This entry records a search for the share of Rb replaced by Ag at which RbBr (rock salt) attains a lattice parameter a of 6.405 Å to within 0.060 Å, using PBEsol in VASP 6.6.1. For this question the available runs cover 0, 25, 50, 75 and 100 % only.

The opening run is made at 100 % and comes out at 5.673 Å. The opening run sat at the end of the available range and fell short of the target. Only one direction is left to try, so 50 % follows, with a result of 6.268 Å. The direction is right but the distance too short. At 25 %, further along, the value comes out at 6.566 Å. This search does not end in a match. The results for the neighbouring settings 25 % and 50 % lie on either side of the target of 6.405 Å, each outside the tolerance. The nearer is 50 % at 6.268 Å. By linear interpolation, the target corresponds to about 39 %.